Task: find the pressure at which the density of IrRu6 (P-3m1) reaches 13.58 g/cm³, within 0.01 g/cm³. Calculations with PW91 in SIESTA answer this. Runs are possible only at 0, 1.5, 3 and 6 GPa.

Starting at 0 GPa yields 13.54 g/cm³. Current value: too low. It is known that pressure raises the density. Accordingly, 3 GPa comes next and gives 13.66 g/cm³. Drawing a straight line through the last two results puts the target at about 1.0 GPa. The run at 1.5 GPa, the nearest setting, gives 13.60 g/cm³. The search ends without a match. Between the neighbouring settings 0 GPa and 1.5 GPa the target of 13.58 g/cm³ is crossed, yet both results miss the tolerance. 1.5 GPa comes closest, at 13.60 g/cm³. Linear interpolation puts the target near 1.0 GPa.